### Finding the biaxial strain in the (0001) plane that gives Cd2TeSe (R3m) a chosen density

Target: a density of 5.44 g/cm³ for Cd2TeSe (R3m), within 0.01 g/cm³. The setting to vary is the biaxial strain in the (0001) plane. All runs use PBE in the unnamed code. The search is limited to -2, -1, 0, +1 and +2 %. Runs cannot be made at any other setting.

The search starts at +2 %. The result is 5.31 g/cm³. So far the result is too low. Since stretching a crystal usually lowers its density, the search moves to 0 %. That run gives 5.44 g/cm³. That is close enough to 5.44 g/cm³. No further runs are needed.